Among 8 crystals that contain nitrogen, the aim is to find one whose band gap is 5.54 eV, within 0.08 eV. Each candidate is calculated in turn with PBE0 using PySCF. The crystal structures had been relaxed with rev-vdW-DF2 before these calculations.

Below, each candidate is listed with its mean atomic mass, which is known beforehand.

```
candidate         mean atomic mass (u)
B2AsN (P-6m2)                     27.6
B2PN (P-6m2)                      16.7
B2SbN (P-6m2)                     39.3
BN (P6_3/mmc)                     12.4
Al2PN (P-6m2)                     24.7
GaB3P2N2 (P3m1)                   24.0
GaB3Sb2N2 (P3m1)                  46.7
B4PN3 (P-6m2)                     14.5
```

Among crystals that contain nitrogen, a higher mean atomic mass has mostly gone with a smaller band gap in earlier results, and the search uses this as a guide. First, Al2PN is calculated. Its band gap is 1.97 eV. That is too low, so a crystal with a lower mean atomic mass comes next: BN, whose mean atomic mass is 12.4 u. It gives 5.52 eV. This crystal is the one that was looked for, so the search ends after two runs.